We look for the share of Si replaced by Sn that gives Si2GeN4 (I-42d) a lattice parameter c of 6.5777 Å, to within 0.0200 Å, using LDA in CP2K 2026.2. We can run the calculations only at 0, 25, 50, 75 and 100 %.

The run at 25 % gives 6.7398 Å. That is too high, and one run does not show which way to go. A second run at 75 % gives 6.8896 Å. We reverse direction and run at 0 %, since the last step goes the wrong way. Result: 6.5761 Å. This meets the target of 6.5777 Å, so no further runs are needed. An interpolation between the runs puts an exact 6.5777 Å near 0.2 %.